Search among crystals that contain ruthenium for a given elastic constant C12

Target: an elastic constant C12 of 191.09 GPa, within 3.00 GPa. Candidates: 8 crystals that contain ruthenium. Method: r2SCAN in VASP, one candidate at a time. Earlier calculations give the formation energy of every candidate. The values are listed below.

| candidate | structure | formation energy (eV/atom) |
|---|---|---|
| TaRu3 | Cu3Au type | −0.197 |
| Pd3Ru | Cu3Au type | 0.228 |
| NiRu | P4/mmm | 0.180 |
| GaRu3 | Cu3Au type | 0.157 |
| RuSbO3 | R3c | −1.032 |
| TiNbRu2 | Heusler | −0.542 |
| NbRu | P4/mmm | −0.238 |
| AlRu | CsCl type | −0.728 |

The search relies on a rule for crystals that contain ruthenium. From earlier results, those with a higher formation energy mostly show a higher elastic constant C12.

Candidate 1 is NbRu, with a result of 205.49 GPa.

The result is above the target. Next is TiNbRu2, whose formation energy is lower, at −0.542 eV/atom. It gives 192.43 GPa.

This is the one that was looked for. The search stops after two runs.